Calculations with LDA in GPAW are used to find the pressure at which the density of Ni (bcc) comes to 9.703 g/cm³, within 0.020 g/cm³. The available runs cover 0, 2.5, 5 and 10 GPa and nothing in between.

A first run at 10 GPa returns 10.064 g/cm³.

So far the result is too high, and pressure raises the density. That points the search toward 5 GPa, where the value becomes 9.893 g/cm³.

The last two results, joined by a straight line, suggest about -0.6 GPa. At 0 GPa, the nearest setting on offer, the value is 9.710 g/cm³.

This result falls inside the tolerance, and the search stops here.